The density of GaInO3 (P6_3/mmc) is to be brought to 6.868 g/cm³, within 0.010 g/cm³, by varying the pressure. Each run is an LDA calculation in GPAW 26.7.0. Only the settings 0, 3, 6 and 9 GPa are available for runs.

The search starts at 0 GPa, which gives 6.770 g/cm³. The result so far is too low. As pressure raises the density, the search moves to 6 GPa, which yields 6.953 g/cm³. By a straight line through the last two points, the target lies at about 3.2 GPa. 3 GPa is nearest and gives 6.864 g/cm³. This matches the target of 6.868 g/cm³ within the tolerance, so the search ends after three runs.